A Young's modulus to order: picking from crystals that contain tantalum

To find which of 11 crystals that contain tantalum reaches a Young's modulus of 257.7 GPa, to within 10.0 GPa, the candidates go through PET-OMat-S calculations in UPET one at a time.

Each candidate's volume per atom has been calculated before. The values are as follows.

| candidate | volume per atom (Å³) |
|---|---|
| TaAlCoRu (Pmmm) | 14.1 |
| Ta4FeS8 (F-43m) | 19.4 |
| Ta3Si3Ge5C (P3m1) | 20.3 |
| TaW6Mo (R-3m) | 16.3 |
| Ta2PtWSi2Ge2 (Pm) | 15.8 |
| TaNbMo2O8 (P-1) | 11.4 |
| TaFe3 (Fm-3m) | 12.9 |
| HfTa3CN3 (Amm2) | 11.2 |
| HfTaAlC (P-3m1) | 15.6 |
| Ta2GaFe3 (P6_3/mmc) | 13.6 |
| Ta2SeSN2 (P4mm) | 13.5 |

Among crystals that contain tantalum, a larger volume per atom has mostly gone with a lower Young's modulus in earlier results, and the search uses this to pick candidates.

For Ta2GaFe3, the first candidate, the result is 233.5 GPa.

The value is below the target, so the next choice is TaFe3, with a smaller volume per atom of 12.9 Å³, and it gives 184.7 GPa.

Against the rule of thumb, TaFe3 takes us further from the target. The volume per atom is evidently not the only thing that counts, and the search continues. Since the result is too low, the search turns to HfTa3CN3, whose volume per atom is smaller at 11.2 Å³. Its result is 317.4 GPa.

If the last two results are joined by a straight line, the target falls at a volume per atom of roughly 12.0 Å³. Of the remaining crystals, TaNbMo2O8 (11.4 Å³) is nearest, and it yields 262.4 GPa.

This is the crystal the search was looking for, found after four runs.